We want the pressure at which Al2PN (P3m1) has a lattice parameter a of 3.430 Å, to within 0.009 Å. The runs use PET-OMAD-S+D3(BJ) in UPET. The available settings are 0, 5, 10, 15 and 20 GPa. There are no runs at any other setting.

We start at 15 GPa. That gives 3.284 Å.

We know that pressure usually shortens the lattice parameters. With the current value too low, that points to 10 GPa, and the run there gives 3.329 Å.

A straight line through the last two runs reaches the target at about -1.2 GPa. The nearest available setting is 0 GPa, which gives 3.427 Å.

This lies within the tolerance of the target, and the search is done.